The task is to determine the biaxial strain in the (0001) plane that brings the in-plane stress of Al3Ni (R-3m) to -1.3 GPa ± 0.3 GPa, by calculations with LDA in CP2K. Results can be obtained at -1.5, -0.75, +0.75 and +1.5 %, but not at intermediate settings.

At +1.5 %, the starting point, the result is 2.4 GPa. So far the result is too high. It is known that more stretching needs more tensile stress. The search therefore moves to +0.75 %, which gives 1.2 GPa. A straight line through the last two runs reaches the target at about -0.81 %. The nearest available setting is -0.75 %, which gives -1.4 GPa. This is within the tolerance, and the search ends.